Finding the pressure at which Si2Sn3Pb3 (Pmm2) reaches a wanted lattice parameter b

We look for the pressure at which Si2Sn3Pb3 (Pmm2) has a lattice parameter b of 4.46 Å (to within 0.01 Å), using PET-OMat-S in UPET. Runs can be performed at 0, 0.5, 1 and 2 GPa, but not at any intermediate setting.

The first calculation, at 0 GPa, yields 4.54 Å. Given that pressure usually shortens the lattice parameters, we step from a result that is too high to 1 GPa. There we find 4.50 Å.

Fitting a straight line to the last two runs gives about 2.00 GPa. Running at 2 GPa, the nearest setting, yields 4.46 Å. This lies within the tolerance, which completes the search.